Here we have 11 films with (11-20) faces, and we look for one with an ionisation energy of 6.05 eV, within 0.05 eV. The ionisation energy is calculated for one candidate at a time with PBE in GPAW 26.7.0. Before these calculations, the crystal structures had been relaxed with a different method, PBEsol.

The table below lists the band gap for each candidate, taken from earlier calculations.

| candidate | crystal structure | film | band gap (eV) |
|---|---|---|---|
| LiAg2BrCl2(11-20) | P3m1 | 5.8 Å | 2.1 |
| Mg4TeSeS2(11-20) | P3m1 | 10.5 Å | 2.3 |
| AlGa2As2P(11-20) | P3m1 | 7.9 Å | 1.1 |
| AlGaAsN(11-20) | P3m1 | 5.3 Å | 0.5 |
| Hg2TeS(11-20) | P3m1 | 6.6 Å | 1.2 |
| Al2O3(11-20) | R-3 | 4.8 Å | 3.6 |
| GaAlN2(11-20) | P3m1 | 6.3 Å | 2.3 |
| GaInAs2(11-20) | P3m1 | 8.3 Å | 1.3 |
| Ga2In2Sb3As(11-20) | – | 9 Å, As at the surface | 1.1 |
| Si3SnC4(11-20) | P3m1 | 6.4 Å | 0.8 |
| AlGaSbAs(11-20) | P3m1 | 4.2 Å | 1.6 |

To choose well, we use what earlier results show for films with (11-20) faces, namely that a larger band gap mostly comes with a higher ionisation energy.

Our first candidate, Si3SnC4(11-20), gives 5.06 eV. That is too low, so next we try a crystal with a larger band gap: LiAg2BrCl2(11-20), whose band gap is 2.1 eV. It gives 6.35 eV. A linear estimate based on the last two results points to a band gap of about 1.8 eV. We pick AlGaSbAs(11-20), whose band gap of 1.6 eV is nearest among the remaining crystals, and get 5.35 eV. This search ends without finding the crystal we wanted. According to the results so far and the rule we used to choose candidates, its band gap should lie between 1.6 eV and 2.1 eV. None of the untried candidates has a band gap in that range. Over all three runs, the closest result was the one for LiAg2BrCl2(11-20), at 6.35 eV.